This search looks for the pressure at which the mean nearest-neighbour distance of Sc2Hf2InN5 (R-3m) comes to 2.21 Å, within 0.01 Å. Each run uses CHGNet 0.3.0 in the chgnet package. Only the values 0, 3, 6 and 12 GPa can be sampled in the calculations.

The first run, at 0 GPa, gives 2.27 Å. The last value was too high. It is known that pressure usually brings the atoms closer together. This points to 3 GPa as the next setting. The run gave 2.25 Å. The step went the right way. Going further, to 12 GPa, gives 2.21 Å. This result lies close enough to the target of 2.21 Å. The search stops after three runs.